The volume per atom of Y2AlGa2InN6 (P1) is to be brought to 14.33 Å³, within 0.02 Å³, by varying the biaxial strain in the (001) plane. Each run is a PBE calculation in the unnamed code. Runs are possible only at the following settings: -0.8, 0, +0.8 and +1.6 %.

A first run at 0 % yields 14.06 Å³. So far the value is too low, and stretching a crystal usually gives it more volume. Hence the next run uses +1.6 %. Result: 14.32 Å³. The result is close enough to 14.33 Å³, and the search is complete after two runs.